Search over strain along [11-20] under uniaxial stress for a target transverse strain in TiMoSeS (P3m1)

The target is a transverse strain of 0.338 % for TiMoSeS (P3m1), with a tolerance of 0.040 %. We vary the strain along [11-20] under uniaxial stress and compute each setting with LDA in CP2K. We restrict the calculations to the settings -1.5, -0.75, +0.75 and +1.5 %, since the setup admits no others.

We begin with a run at −1.5 %. It gives 0.416 %. The current value is too high. Since a crystal that is stretched in one direction usually shrinks across it, the search moves to +0.75 %, which gives −0.211 %. The target lies between the results at −1.5 % and +0.75 %, so we run next at −0.75 %, between them. It gives 0.206 %. Neither −1.5 % nor −0.75 % gives a result within the tolerance, although the target of 0.338 % lies between them and no setting exists in between. The closer of the two is −1.5 % with 0.416 %. Drawing a straight line between both results, we estimate −1.22 %.

We collect every run from the steps above in the following table, in the order of execution.

```
strain (%),transverse strain (%)
-1.5,0.416
0.75,-0.211
-0.75,0.206
```